For GaAs (zinc blende), which biaxial strain in the (110) plane gives a minimum optical phonon frequency of 252.3 cm⁻¹, within 0.6 cm⁻¹? Each run is a MACE-MPA-0 calculation in MACE. The calculations can be done at -2, -1, +1 and +2 % and at no other setting.

First run: +1 %, giving 241.2 cm⁻¹. A second run is needed to find the direction, since the value is too low. At −1 % it gives 250.9 cm⁻¹. Go further in the same direction. At −2 %, the result is 254.0 cm⁻¹. The target of 252.3 cm⁻¹ sits between two neighbouring settings, −2 % and −1 %. Neither result is within the tolerance. The best available choice is −1 %, which gives 250.9 cm⁻¹. A linear estimate places the target at about −1.5 %.

The table lists all runs described above, in the order they were made.

```
strain (%)  min. optical phonon at Γ (cm⁻¹)
1                                     241.2
−1                                    250.9
−2                                    254.0
```